The question is which of 13 crystals that contain boron has an elastic constant C44 of 75 GPa, within 10 GPa. The elastic constant C44 is calculated with PET-OMat-S+D3(BJ) in UPET, one candidate at a time.

Here is the mean nearest-neighbour distance for each candidate, taken from earlier calculations:

| candidate | structure | mean nearest-neighbour distance (Å) |
|---|---|---|
| Al2B2AsPN2 | P-6m2 | 1.8481 |
| In2BAs2P | I-4m2 | 2.3617 |
| YScB2S6 | R-3 | 1.9787 |
| GaInBP3 | P3m1 | 2.1922 |
| InBN2 | P-4m2 | 1.7814 |
| BN | zinc blende | 1.5605 |
| B2SbAs | P3m1 | 2.1214 |
| AlGa2BN4 | P-42m | 1.7443 |
| InBSbP | P3m1 | 2.1914 |
| In5BN6 | P31m | 1.9140 |
| LaScB2S6 | R-3 | 1.9946 |
| InBAsP | R3m | 2.1377 |
| BN | wurtzite | 1.5580 |

For crystals that contain boron, earlier results suggest that a larger mean nearest-neighbour distance usually comes with a lower elastic constant C44, so the choice follows that trend.

A first run on InBSbP yields 31 GPa. That is too low, so a crystal with a smaller mean nearest-neighbour distance comes next: B2SbAs, whose mean nearest-neighbour distance is 2.1214 Å. It gives 82 GPa. With that, the search is over, since this crystal meets the target within tolerance.